A search was made for the biaxial strain in the (001) plane that brought the density of Ti5CN4 (I4/m) to 5.362 g/cm³, within 0.007 g/cm³, using calculations with GFN1-xTB in tblite. The calculations were restricted to -0.8, 0, +0.8 and +1.6 %, and no other settings were available.

Starting at 0 %, the calculation gave a value of 5.464 g/cm³. The current value was too high, and because stretching a crystal usually lowers its density, the search turned to the side this implied. At +0.8 % the result was 5.415 g/cm³.

A straight line through the last two results reached the target at about +1.67 %. The nearest available setting was +1.6 %, which gave 5.364 g/cm³. This met the target of 5.362 g/cm³ within the tolerance, and no further runs were made.